The question here concerns Cd2AsCl (R3m): what biaxial strain in the (0001) plane brings its mean nearest-neighbour distance to 2.6049 Å, give or take 0.0010 Å? Calculations with PET-OMAD-S, carried out in UPET 0.3.1, provide the answer. The settings available for the runs are limited to 0, +0.8, +1.6 and +2.4 %.

We begin at 0 %, where the calculation yields 2.5984 Å. The result up to this point is too low. It is known that stretching a crystal usually moves its atoms apart, so the setting has to be shifted accordingly, and with +1.6 % the calculation gives 2.6128 Å. A straight line through the last two runs reaches the target at about +0.72 %. The nearest available setting is +0.8 %, and there the result is 2.6056 Å. The target is met at +0.8 %, where the result is 2.6056 Å. This took three runs.

The table below lists all of the runs described above, in the order in which they were made.

```
strain (%)  mean nearest-neighbour distance (Å)
0                                        2.5984
1.6                                      2.6128
0.8                                      2.6056
```